Finding the strain along [010] under uniaxial stress that gives NbRuO4 (Cmmm) a desired density of states near the Fermi level

Suppose we need the density of states near the Fermi level of NbRuO4 (Cmmm) to be 0.76 states/eV per atom, within 0.01 states/eV per atom. Calculations with PBEsol in VASP tell us which strain along [010] under uniaxial stress achieves this. Calculations are available only at the following settings: -2.4, -1.2, 0, +1.2 and +2.4 %.

We begin at 0 % and obtain 0.69 states/eV per atom.

This is too low, and from one run alone we cannot tell which way to go. A second run at +1.2 % gives 0.72 states/eV per atom.

From a linear estimate based on the last two runs, the target should be reached near +2.8 %. The closest setting we can use is +2.4 %, and it yields 0.76 states/eV per atom.

With that, the target is met within the tolerance, and the search ends.